**Finding the biaxial strain in the (001) plane that gives MnO2 (P4_2nm) a target volume per atom**

At which biaxial strain in the (001) plane does the volume per atom of MnO2 (P4_2nm) come to 9.54 Å³, within 0.02 Å³? We answer this with calculations using PBE in VASP. We restrict the calculations to the settings -2, -1, 0, +1 and +2 %, since the setup admits no others.

We begin with a run at 0 %. It gives 9.42 Å³. So far the value is too low. We know that stretching a crystal usually gives it more volume. The next run therefore uses +1 % and returns 9.54 Å³. The result meets the target of 9.54 Å³ within the tolerance, so the search stops here.